**GaAlAs2 (R3m): finding the pressure that gives the wanted lattice parameter a**

To find the pressure at which the lattice parameter a of GaAlAs2 (R3m) comes to 4.0397 Å, give or take 0.0020 Å, I did a series of PBE runs in VASP 6.6.1. Runs are possible at 0, 0.5, 1 and 1.5 GPa and at no other settings.

At 0 GPa the result is 4.0602 Å.

The result so far is too high. Since pressure usually shortens the lattice parameters, I moved to 1 GPa, which gives 4.0399 Å.

This meets the target of 4.0397 Å within the tolerance, and I stopped after two runs.